## Finding a match in density among crystals of space group P4mm

Here's a search through 9 crystals of space group P4mm for a density of 9.5 g/cm³ (tolerance 0.2 g/cm³). Each density is a PBEsol calculation in VASP 6.6.1, done one candidate at a time.

For each candidate, the mean atomic mass is already available:

| candidate | mean atomic mass (u) |
|---|---|
| CoNiCu2 | 61.2 |
| SnPbO3 | 74.8 |
| Fe6CoNi2Pd | 61.8 |
| InCoCu2 | 75.2 |
| Co2Ni3Pt3 | 109.9 |
| TaWSi2Ge2 | 94.4 |
| W3MoSe12 | 99.7 |
| IrRuSiGe | 98.5 |
| MnFe2Ni5Pt4 | 103.4 |

Looking at earlier results for crystals of space group P4mm, those with a higher mean atomic mass tend to have a higher density. I used that to pick candidates.

MnFe2Ni5Pt4 comes first, at 13.8 g/cm³. Too high. Moving to a lower mean atomic mass, the next candidate is InCoCu2 (75.2 u), which gives 9.5 g/cm³. This one meets the target of 9.5 g/cm³, so the search ends here after two runs.